The aim is to find the pressure at which the density of KI (NiAs type) reaches 3.164 g/cm³, within 0.030 g/cm³. This is determined from MACE-MPA-0 calculations in MACE 0.3.16. The available settings are limited to 0, 1, 2 and 3 GPa.

Starting at 0 GPa, the result is 2.935 g/cm³. The last result is too low. Given that pressure raises the density, the search moves to 1 GPa. This setting yields 3.180 g/cm³.

With 3.180 g/cm³ at 1 GPa, the target is reached. In total, two runs were needed. The exact target of 3.164 g/cm³ lies at about 0.93 GPa when interpolated between the runs.